### Locating the biaxial strain in the (0001) plane that sets the band gap of Ag3AsO3 (R3c)

The question was at which biaxial strain in the (0001) plane the band gap of Ag3AsO3 (R3c) comes to 2.942 eV, within 0.005 eV. We answered it with HSE06 calculations in VASP. The geometries come from an earlier relaxation with r2SCAN. No setting other than -0.75, 0, +0.75 and +1.5 % is accessible to the calculations.

The initial run at 0 % resulted in 2.881 eV. The value was too low, but one run cannot show the direction. We therefore ran a second calculation at -0.75 % and obtained 2.850 eV. Drawing a straight line through the last two results gives about +1.48 % for the target. The closest setting available, +1.5 %, gave 2.945 eV. This lies within the tolerance of the target value. No further runs are needed.

A complete record of the runs, in the order in which they were made, is given in the table below.

| strain (%) | band gap (eV) |
|---|---|
| 0 | 2.881 |
| -0.75 | 2.850 |
| 1.5 | 2.945 |